**Finding the strain along a shortest lattice vector under uniaxial stress that gives WMoS4 (single layer) a chosen mean nearest-neighbour distance**

The question is which strain along a shortest lattice vector under uniaxial stress brings the mean nearest-neighbour distance of WMoS4 (single layer) to 2.3726 Å, within 0.0007 Å. Calculations with Stillinger-Weber in LAMMPS answer it. Runs are possible only at -2, -1, 0, +1 and +2 %.

At 0 %, the first result is 2.3837 Å. The value so far is too high. It is known that stretching a crystal usually moves its atoms apart. This points to -1 %. The run there gave 2.3788 Å. The linear estimate from the last two runs is about -2.3 %. The closest setting on offer is -2 %. The result is 2.3727 Å. This meets the target of 2.3726 Å within the tolerance. The search stops after three runs.